To find at which share of Si replaced by Ge the lattice parameter c of TiTaSi4 (Amm2) comes to 13.617 Å, within 0.005 Å, we ran calculations with PBEsol in the unnamed code. Calculations can be run only at the following settings: 0, 5, 12.5 and 25 %.

The first run, at 0 %, gives 13.571 Å. The starting setting sat at the edge of what is available, and the value it produced is too low. That leaves only settings on one side. Running 5 % next gives 13.614 Å. That is within the accepted range of the target, so the search finishes here.